Using VASP with PBEsol, we search for the biaxial strain in the (001) plane that brings the strain normal to the plane of NiSi (Pnma) to -1.64 % within 0.20 %. Only the settings -1.6, -0.8, +0.8 and +1.6 % are admissible for the calculations.

We start at -0.8 % and obtain 0.91 %.

+1.6 % is chosen next because the value is too high and a crystal that is stretched in a plane usually gets thinner across it. This run gives -1.65 %. The search is complete after two runs, since this value matches the target within the tolerance.